Selecting among crystals of space group Pm by formation energy

This search covers 10 crystals of space group Pm. The goal is a formation energy of -0.3029 eV/atom within 0.0600 eV/atom, and candidates are calculated one after another using PBEsol in SIESTA 5.4.2. Earlier calculations give the following values of volume per atom for the candidates:

```
candidate   volume per atom (Å³)
Au3Pd3Sn2                   17.2
MgZnCd2O4                   13.7
Al4CoNiPt2                  13.2
Si5Ge3                      21.3
ScAlGa2N4                   11.9
HfTi2TaSi8                  14.6
HfNiSiGe                    15.3
Ti2V2Si3Ge                  14.1
SiGe3Pb4                    31.4
ScAl3N4                     11.4
```

Earlier results for crystals of space group Pm show that those with a larger volume per atom mostly have a higher formation energy. We use this to guide the choice of the next candidate. Run 1: MgZnCd2O4, giving -1.5991 eV/atom. Too low. We move to a crystal with a larger volume per atom, namely Si5Ge3 (21.3 Å³), which gives 0.0127 eV/atom. That is above the target, so the next candidate should have a smaller volume per atom: HfNiSiGe, whose volume per atom is 15.3 Å³. It gives -0.4035 eV/atom. The last two results, joined by a straight line, indicate a volume per atom of about 16.8 Å³. The next candidate is therefore Au3Pd3Sn2, whose volume per atom of 17.2 Å³ is closest, and the calculation gives -0.2934 eV/atom. This crystal meets the target of -0.3029 eV/atom within the tolerance, so it is the one we were looking for, found after four runs.